**The pressure at which Al3Ga4InSb8 (R3m) reaches a desired lattice parameter c**

At which pressure does the lattice parameter c of Al3Ga4InSb8 (R3m) reach 84.672 Å, within 0.090 Å? Calculations with PBEsol in VASP 6.6.1 answer this. We can compute the crystal only at 0, 1, 2 and 4 GPa.

The first run, at 0 GPa, gives 85.637 Å. The current value is too high. It is known that pressure usually shortens the lattice parameters, so the search shifts to 2 GPa and finds 84.631 Å. That meets the target of 84.672 Å within the tolerance, so no further runs are needed. Between the runs, an interpolation puts the exact target of 84.672 Å at about 1.92 GPa.